Determination of the pressure required for a target lattice parameter c in Ta2Co3Mo3 (Amm2)

Calculations at the PBE level with Quantum ESPRESSO 7.5 were used to find the pressure for which the lattice parameter c of Ta2Co3Mo3 (Amm2) equals 10.0867 Å to within 0.0100 Å. The available settings are restricted to 0, 3, 6 and 9 GPa.

At 0 GPa, a value of 10.1690 Å was obtained. The value obtained so far was too high. Since pressure usually shortens the lattice parameters, the search moved to 3 GPa, which gave 10.1141 Å.

As the target had not yet been reached, the setting was moved further to 9 GPa, where 10.0136 Å was obtained. A straight line through the last two runs reaches the target at about 4.6 GPa. The nearest available setting, 6 GPa, gave 10.0620 Å. No setting was found that meets the tolerance. The results for 3 GPa and 6 GPa, two neighbouring settings, lie on either side of 10.0867 Å. With 10.0620 Å, 6 GPa comes closest. Interpolating linearly between the two results gives an estimate of about 4.6 GPa.